Finding the share of P replaced by As at which Al3In2P5 (Imm2) reaches a given bulk modulus

The task is to find the share of P replaced by As at which Al3In2P5 (Imm2) has a bulk modulus of 69 GPa, within 1 GPa. For this, calculations are made with MACE-MPA-0 in MACE 0.3.16. It should be kept in mind that runs are possible at 40, 60, 80 and 100 % and at no other settings.

To begin with, a calculation is made at 60 %. It gives 75 GPa.

This value is too high. From a single run it cannot be told in which direction to go, so a second run is made at 80 %. It gives 69 GPa.

The difference from the target, 69 GPa, is now within the tolerance, so the search can be ended.